### Zr2HfO6 (I4/mmm): density as a function of pressure

Which pressure gives Zr2HfO6 (I4/mmm) a density of 7.935 g/cm³? The tolerance is 0.009 g/cm³. Runs with PBEsol in Quantum ESPRESSO settle this. Runs are available only at the following settings: 0, 1.5, 3, 4.5 and 6 GPa.

At 0 GPa the result is 7.828 g/cm³.

The result up to now is too low. The relevant fact is that pressure raises the density. This points toward 3 GPa. At 3 GPa the value is 7.917 g/cm³.

The trend is right but incomplete. The run at 4.5 GPa, further along, gives 7.960 g/cm³.

Between 3 GPa and 4.5 GPa there is no further setting. Their results enclose the target of 7.935 g/cm³. Each misses the tolerance. The best available result is 7.917 g/cm³, from 3 GPa. Interpolating linearly gives about 3.6 GPa for the target.